Screening films with (110) faces that contain nickel by maximum atomic spin moment

Find one of 8 films with (110) faces that contain nickel whose maximum atomic spin moment is 3.014 μB, within 0.050 μB. You compute the candidates one after another using AM05 in SIESTA. The crystal structures were relaxed with PBEsol before these calculations.

Previous calculations supply the density of states near the Fermi level of all candidates, listed below.

```
candidate           crystal structure                    film  DOS within 0.2 eV of the Fermi level (states/eV per atom)
MnCo2Ni2CuPt2(110)                  –  8 Å, Cu at the surface                                                        1.2
MnInNi2(110)                  Heusler                   8.4 Å                                                        0.7
MnCoNiPt(110)                       –  8 Å, Mn at the surface                                                        1.2
MnCo2Ni2Pt2W(110)                   –   8 Å, W at the surface                                                        1.2
Co2Ni(110)                     I4/mmm                   8.6 Å                                                        1.3
FeCo2Ni3(110)                    P4mm                   6.9 Å                                                        1.3
MnFeCo2Ni2Pt2(110)                  –  8 Å, Fe at the surface                                                        1.1
FeNi(110)                      P4/mmm                   7.0 Å                                                        1.1
```

Past results for films with (110) faces that contain nickel guide the search. In these crystals a higher density of states near the Fermi level mostly means a smaller maximum atomic spin moment.

You start with MnInNi2(110), which gives 3.904 μB. That is too high, so the next candidate has a higher density of states near the Fermi level: MnFeCo2Ni2Pt2(110), with 1.1 states/eV per atom. It gives 3.053 μB. That matches the target of 3.014 μB, and the search ends after two runs.